Which of 9 crystals of space group R-3m has a density of states near the Fermi level of 1.1 states/eV per atom, within 0.1 states/eV per atom? To answer this, the density of states near the Fermi level is computed for each candidate in turn, with r2SCAN in the unnamed code. The mean nearest-neighbour distance of each candidate, known from earlier calculations, is listed in the following table.

| candidate | mean nearest-neighbour distance (Å) |
|---|---|
| ZrTiC2 | 2.2424 |
| AuPd | 2.8301 |
| CuPd | 2.6266 |
| KDyTe2 | 3.2200 |
| PdPt | 2.7623 |
| ZnBe6Ni | 2.1868 |
| Pt4B | 2.2676 |
| Pt | 2.7477 |
| Hf2Ti2C3N | 2.2127 |

Previous results for crystals of space group R-3m show mean nearest-neighbour distance and density of states near the Fermi level rising together in most cases, those with a larger mean nearest-neighbour distance having a higher density of states near the Fermi level. This was used to direct the search. For the first candidate, Pt4B, the density of states near the Fermi level comes out as 0.6 states/eV per atom. The value falls short of the target. The next candidate therefore has a larger mean nearest-neighbour distance: CuPd, at 2.6266 Å, which gives 0.4 states/eV per atom. The calculation for CuPd moved the result away from the target, in contradiction to the rule of thumb. The mean nearest-neighbour distance alone does not decide the outcome, and further candidates are calculated. Since the result is too low, AuPd is chosen next for its larger mean nearest-neighbour distance of 2.8301 Å. Its calculated value is 0.6 states/eV per atom. The result lies below the target, so KDyTe2, whose mean nearest-neighbour distance is larger at 3.2200 Å, is calculated next. It yields 1.2 states/eV per atom. This crystal is therefore the one sought.